### Which strain along [0001] under uniaxial stress yields the wanted volume per atom in LaLuO3 (P3m1)

At what strain along [0001] under uniaxial stress does the volume per atom of LaLuO3 (P3m1) reach 14.333 Å³, within 0.010 Å³? Calculations with SevenNet-l3i5+D3(BJ) in SevenNet 0.13.0 answer this. The available settings are -1.6, -0.8, 0, +0.8 and +1.6 %. No others can be computed.

We start at 0 % and get 14.386 Å³. Current value: too high. Because stretching a crystal usually gives it more volume, we move to -1.6 %. Result: 14.270 Å³. The linear estimate from the last two runs is about -0.73 %. We take -0.8 %, the nearest available, and obtain 14.327 Å³. That is within the tolerance, so no further run is needed. Total: three runs.